Let us find, among 11 crystals of three elements, one whose band gap is 1.13 eV within 0.10 eV. We calculate the candidates one by one with PW91 in GPAW 26.7.0. All crystal structures were first relaxed with r2SCAN, and the calculations were then done on those structures.

The candidates and their known mean atomic mass are as follows.

| candidate | mean atomic mass (u) |
|---|---|
| NbAlO4 (P-4m2) | 30.6 |
| TaNbO5 (Cm) | 50.6 |
| TiNbO4 (Pmn2_1) | 34.1 |
| Ta3NbC4 (C2/m) | 85.5 |
| PdPtSi2 (Pmc2_1) | 89.4 |
| Ge2SnO6 (C2) | 40.0 |
| NbCuO3 (R-3c) | 40.9 |
| SiGeO4 (C2) | 27.5 |
| BaTeS2 (P-42_1m) | 82.3 |
| ZrCuSi2 (P4/nmm) | 52.7 |
| W4MoN5 (Cm) | 90.1 |

To choose the next candidate, we use a trend from earlier results for crystals of three elements: where the mean atomic mass is higher, the band gap is mostly smaller.

1. We start with NbAlO4, which gives 2.23 eV.
2. Too high a result points to a higher mean atomic mass, and TaNbO5, at 50.6 u, is calculated next, yielding 2.19 eV.
3. Since the result exceeds the target, the next candidate has a higher mean atomic mass. This is BaTeS2 (82.3 u), which gives 1.20 eV.

The result is close enough, so the search can stop here with this crystal.